Tuning the volume per atom of SiGeSn2O8 (Cmmm) by strain along [010] under uniaxial stress

For SiGeSn2O8 (Cmmm), we look for the strain along [010] under uniaxial stress that brings the volume per atom to 10.149 Å³, allowing a tolerance of 0.020 Å³. Each run is a calculation with PBEsol in VASP. We should keep in mind that runs can only be made at the following settings: -3, -2, -1 and 0 %.

We begin at 0 % and obtain 10.361 Å³. The value so far is too high. Since stretching a crystal usually gives it more volume, the next setting should lie on the side this indicates, and so we take -1 %, which gives 10.276 Å³.

That moved toward the target without reaching it. The next run is further on, at -2 %, and gives 10.192 Å³. The last step went the right way but not far enough, so we go on to -3 %. This gives 10.110 Å³. No setting delivers a result within the tolerance. The target of 10.149 Å³ is bracketed by the adjacent settings -3 % and -2 %, but neither one is close enough. We therefore report -3 %, with 10.110 Å³, as the nearest, and note that a linear estimate puts the target at about -2.5 %.